The target was a density of 10.4 g/cm³, with a tolerance of 0.2 g/cm³, and the candidates were 12 crystals that contain platinum. Each run used optB88-vdW in VASP and covered a single candidate. We already had the mean atomic mass for all candidates, as shown in the table.

```
candidate              mean atomic mass (u)
ZrPtSi (half-Heusler)                104.80
Pd2PtRuGe4 (Pm)                       99.94
Ti2Co3PtIr2 (C2/m)                   106.51
Ti2Co3Pt3 (R-3m)                     107.22
K2PtC2 (P-3m1)                        59.46
NiPt2Si6 (Immm)                       68.60
PtGe (wurtzite)                      133.86
Fe2CoPt (P-6m2)                       91.43
Ag5Pt3 (R-3m)                        140.57
PtSO (P4/nmm)                         81.05
TiPtGe2 (Pmc2_1)                      97.05
NiPd2PtGe4 (Pm)                       94.64
```

For crystals that contain platinum, earlier results indicated that a higher mean atomic mass mostly went with a higher density. We used this to choose among the candidates.

1. Starting with Ti2Co3Pt3, we found a density of 13.0 g/cm³.
2. Since the last result was too high, a candidate with a lower mean atomic mass was taken. For PtSO (81.05 u), 10.3 g/cm³ was obtained.

This crystal met the target within the tolerance, and the search ended after two runs.